Which of 10 crystals that contain nitrogen has a band gap of 2.0 eV, within 0.1 eV? The band gap is calculated with PBE in VASP, one candidate at a time. The structures used here were relaxed with PBEsol in advance.

For all candidates the mean atomic mass is known and listed below.

```
candidate   structure  mean atomic mass (u)
SiGe4SnN8         R3m                  39.2
Zr4C3N          Pm-3m                  51.9
Hf3SiGe2N8         Pm                  58.6
Si2GeN4          Imma                  26.4
YSc2InN4        I-4m2                  43.7
V3RuCN3          P3m1                  38.5
Sc3Ga2N5         Immm                  34.4
Hf4Sn2CN        P-3m1                 122.2
Si3Ge3N8           Pm                  29.6
TaVN2           P-6m2                  65.0
```

For crystals that contain nitrogen, earlier results link a higher mean atomic mass to a smaller band gap in most cases. The choice follows this rule. The search starts with YSc2InN4, which gives 0.7 eV. The result lies below the target, so Si2GeN4 is tried next, as its mean atomic mass is lower (26.4 u). It gives 2.0 eV. This meets the target within the tolerance, so the search ends here with this crystal.